## Finding the isotropic strain at which ScAl3 (Cu3Au type) reaches a chosen shortest interatomic distance

The aim here is to find the isotropic strain at which the shortest interatomic distance of ScAl3 (Cu3Au type) reaches 2.768 Å, within 0.004 Å. This is done with calculations using LDA in the unnamed code. No settings other than -3, -2.4, -1.8, -1.2, -0.6 and 0 % can be used in the calculations.

The search starts at 0 %, where the result is 2.852 Å. The current result is too high. From physics it is known that stretching the lattice lengthens the bonds. Following this, the next run used -1.8 % and gave 2.800 Å. Following a straight line through the last two points, the target should be reached at about -2.91 %. At -3 %, the closest setting available, the result is 2.766 Å. This meets the target of 2.768 Å within the tolerance, and the search ends.